This section seeks the pressure at which ZrSiS4 (I4_1/amd) attains a volume per atom of 21.334 Å³, to within 0.050 Å³, using PET-OMat-S as implemented in UPET. Calculations are available only at 0, 1, 2 and 4 GPa, so the answer can be given only in terms of these settings.

The search begins at 0 GPa, where the calculation yields 21.592 Å³.

The value obtained so far is too high, and since pressure lowers the volume per atom, the next run was placed at 1 GPa, which gave 21.313 Å³. Since this agrees with the target of 21.334 Å³ within the tolerance, no further runs are needed.